### Searching crystals that contain nitrogen for one with the wanted minimum direct gap

I went looking among 14 crystals that contain nitrogen for one with a minimum direct gap of 1.982 eV (tolerance 0.080 eV), running CP2K with PBE on one candidate after another.

For guidance I used the known mean atomic mass of each candidate, given in this table.

\begin{tabular}{lrr}
\hline
candidate & structure & mean atomic mass (u) \\
\hline
Ti5SiN8 & I-4 & 27.11 \\
Si5PbN8 & R-3m & 32.83 \\
GaInN2 & I-42d & 53.14 \\
YGaN2 & I4\_1/amd & 46.66 \\
Sc3AlB2N6 & Cm & 22.29 \\
Ge3N4 & P31c & 39.13 \\
ZrSn2N4 & Pm & 54.95 \\
YIn3N4 & C2/m & 61.17 \\
Y2Al3BN6 & P3m1 & 29.47 \\
MgCN2 & R-3m & 16.08 \\
Si3GeSn2N8 & Pm & 36.17 \\
Hf5SiN8 & F-43m & 73.76 \\
HfSi2Ge3N8 & Pm & 40.33 \\
Ba2Ti2N3F3 & P-4m2 & 46.94 \\
\hline
\end{tabular}

From what we already know about crystals that contain nitrogen, a smaller minimum direct gap usually comes with a higher mean atomic mass. That guided the next pick.

1. For YIn3N4, my first calculation, I got 0.315 eV.
2. That was too low. I tried Si3GeSn2N8 next, with a mean atomic mass of 36.17 u, which is lower, and found 2.026 eV.

So the answer is Si3GeSn2N8, with 2.026 eV. I needed two runs to get there.